One of 9 crystals of space group C2/m that contain sulfur is to be found whose density of states near the Fermi level is 0.421 states/eV per atom, to within 0.010 states/eV per atom. PBE calculations in GPAW 26.7.0 treat one candidate at a time. Each candidate's volume per atom, as found in earlier calculations, is given in the table.

```
candidate,volume per atom (Å³)
Ta3S4,17.5
V2NiS4,14.9
Cr2FeSe2S2,17.4
Cr2CuS4,15.4
Co2NiSn2S2,16.1
Co2NiS4,14.2
CuInS2,18.3
ZrCS,15.1
Ag2GePbS4,20.3
```

In earlier results for crystals of space group C2/m that contain sulfur, volumes per atom and densities of states near the Fermi level mostly move in opposite directions. A larger volume per atom thus suggests a lower density of states near the Fermi level. Starting with Co2NiS4, the calculation gives 0.601 states/eV per atom. Too high, so next a crystal with a larger volume per atom: Cr2CuS4, at 15.4 Å³. It gives 0.483 states/eV per atom. The last two results give a linear estimate of about 16.0 Å³ for the volume per atom. Among the rest, Co2NiSn2S2 (16.1 Å³) is nearest. It gives 0.546 states/eV per atom. Co2NiSn2S2 does not follow the guide, as its result moved away from the target. So more than volume per atom matters, and the search continues. To lower the result, the next crystal has a larger volume per atom: Ta3S4, 17.5 Å³, giving 0.418 states/eV per atom. This is the crystal sought, and the search stops here after four runs.